## Candidates among crystals that contain platinum for a specified Debye temperature

Question: which of 10 crystals that contain platinum reaches a Debye temperature of 293.1 K, within 6.0 K? I compute candidates one by one using PET-OMat-S in UPET. I start from the mean nearest-neighbour distances of the candidates, which earlier calculations provide:

```
candidate    structure  mean nearest-neighbour distance (Å)
YPt3B             R-3m                               2.3300
MnFe3Pd2Pt2       Pmmm                               2.6538
MnGaPtOs           R3m                               2.6511
InPt         CsCl type                               2.8741
FeNiCu5Pt         Amm2                               2.5455
Fe2NiPtB4           Pm                               1.9868
CoNi2Pt2          Imm2                               2.4798
Fe2Ni2Pd3Pt       Amm2                               2.6109
MnFeNi4Pt2        Pmm2                               2.5362
CoAgPdPt          Pmmm                               2.7319
```

Guide for the choice: in earlier results for crystals that contain platinum, crystals with a larger mean nearest-neighbour distance have mostly had a lower Debye temperature. My first run is for CoNi2Pt2. The Debye temperature is 339.5 K. Too high. I pick Fe2Ni2Pd3Pt, with a larger mean nearest-neighbour distance of 2.6109 Å, and get 353.6 K. The result of Fe2Ni2Pd3Pt moved away from the target, against the rule of thumb, so the mean nearest-neighbour distance is not all that counts. As the last value lies above the target, CoAgPdPt, with a larger mean nearest-neighbour distance of 2.7319 Å, follows. It yields 278.9 K. A straight line through the last two results puts the target at a mean nearest-neighbour distance of about 2.7089 Å. Of those left, MnFe3Pd2Pt2 comes nearest (2.6538 Å), and it gives 289.1 K. That puts it within the tolerance of the target, so this is the crystal sought, found after four runs.